The aim was to find the biaxial strain in the (001) plane at which Nb3Ag2TeS6 (Amm2) attained a mean nearest-neighbour distance of 2.437 Å within 0.004 Å. Calculations were performed with PET-OMAD-S in UPET. Only the settings -3, -1.5, 0, +1.5 and +3 % were available for the calculations.

The starting point was +1.5 %, with a result of 2.486 Å. The value obtained so far was too high. Since stretching a crystal usually moves its atoms apart, the search moved to 0 %, which gave 2.468 Å.

A linear estimate based on the last two runs gave about −2.6 %, and the next calculation was made at the nearest setting, −3 %. It gave 2.428 Å. Since the target fell between the values obtained at −3 % and 0 %, an intermediate run at −1.5 % followed and yielded 2.449 Å. No setting satisfied the tolerance. The target of 2.437 Å fell between the results for −3 % and −1.5 %, which are neighbours among the available settings. −3 % gave the nearest value, 2.428 Å. A straight-line interpolation between the two results reached the target at about −2.4 %.

All runs described above are listed below in the order in which they were carried out.

| strain (%) | mean nearest-neighbour distance (Å) |
|---|---|
| 1.5 | 2.486 |
| 0 | 2.468 |
| −3 | 2.428 |
| −1.5 | 2.449 |